# Volume per atom required for a target band gap in Na2S (antifluorite)

This memo describes a search for the volume per atom at which Na2S (antifluorite) has a band gap of 2.47 eV, within 0.02 eV. Each run is a calculation with PBEsol+D3(BJ) in VASP. Calculations can be run only at the following settings: 20.778, 21.643, 22.076, 22.509 and 23 Å³.

Starting at 23 Å³, the calculation gives 2.41 eV. The starting setting sat at the edge of what is available, and the value it produced is too low. That leaves only settings on one side. Running 22.076 Å³ next gives 2.54 eV. From the last two runs, a linear estimate places the target near 22.57 Å³. The run at 22.509 Å³, the nearest available setting, gives 2.48 eV. This meets the tolerance, and no further runs are needed.

The runs discussed so far are summarized below, in the sequence in which they were performed.

| volume per atom (Å³) | band gap (eV) |
|---|---|
| 23 | 2.41 |
| 22.076 | 2.54 |
| 22.509 | 2.48 |